The density of La3Sc (Imm2) as a function of strain along [010] under uniaxial stress

The task is to find the strain along [010] under uniaxial stress at which La3Sc (Imm2) has a density of 5.59 g/cm³, to within 0.01 g/cm³. Calculations with r2SCAN, run in VASP 6.6.1, are used for this. Runs can be carried out at -2.4, -1.2, 0, +1.2 and +2.4 %, and at no other setting.

The first run, at 0 %, gives 5.56 g/cm³. Result so far: too low. Physical basis for the next step: stretching a crystal usually lowers its density. Next setting: −2.4 %, giving 5.62 g/cm³. A straight line through the last two runs reaches the target at about −1.2 %. The nearest available setting is −1.2 %, which gives 5.59 g/cm³. The target is reached within the tolerance after three runs, and the search ends here.